# Maximum gap near the Fermi level of BN (P-6m2) as a function of share of N replaced by C

The task is to locate the share of N replaced by C for which the maximum gap near the Fermi level of BN (P-6m2) equals 3.273 eV, with a tolerance of 0.040 eV. All runs use r2SCAN+rVV10 in VASP. Calculations are available only at 0, 3.12, 5.56 and 12.5 %, so the question can be answered only for these settings.

A first calculation is made at 5.56 % and gives 3.164 eV. The value is too low. Since one run alone does not indicate the direction, a second calculation follows at 0 %, yielding 4.897 eV. Since the results at 0 % and 5.56 % bracket the target, 3.12 %, which lies between them, is tried next and yields 3.253 eV. That value is acceptable, and the search is complete.